We want the biaxial strain in the (001) plane at which NbWSi2Ge2 (Cm) has a volume per atom of 14.65 Å³, to within 0.04 Å³. To find it we run PBEsol in VASP 6.6.1 at several settings. Calculations can be done at -2, -1, 0, +1 and +2 %, and at no other setting.

Our first setting is -2 %. It gives 14.27 Å³.

The value so far is too low. Since stretching a crystal usually gives it more volume, the next setting to try is 0 %, which gives 14.65 Å³. That meets the target of 14.65 Å³ within the tolerance, so no further runs are needed.